This search looks for the biaxial strain in the (0001) plane giving MoS2 (P6_3/mmc) a band gap of 1.105 eV, with a tolerance of 0.010 eV. Each run is a G0W0@PBE calculation in VASP 6.6.1. The geometries used here come from an earlier relaxation with PBE+D3(BJ). Only 0, +1.2, +2.4 and +3.6 % are on offer as run settings.

We begin at 0 %, which gives 1.133 eV. Value too high on the first run, at the limit of the range. With only one side left to try, +2.4 % is the obvious next step. It returns 1.077 eV. A straight line through the last two runs reaches the target at about +1.2 %. The nearest setting available is +1.2 %, which gives 1.101 eV. That is near enough to 1.105 eV. Search finished after three runs.

Full list of runs, earliest at the top:

```
strain (%)  band gap (eV)
0                   1.133
2.4                 1.077
1.2                 1.101
```